For LuB2 (P6/mmm), find the thickness of a film with (11-20) faces at which the mean nearest-neighbour distance comes to 2.002 Å within 0.002 Å. Each run is a calculation with r2SCAN in VASP 6.6.1. Runs can be done only at 6.4, 8, 9.6 and 11.3 Å.

At 9.6 Å, the first run gives 2.040 Å.

One run cannot tell which way lowers the value, so the next is at 6.4 Å. It gives 2.001 Å.

Since this lies within the tolerance of the target value, no further runs are needed.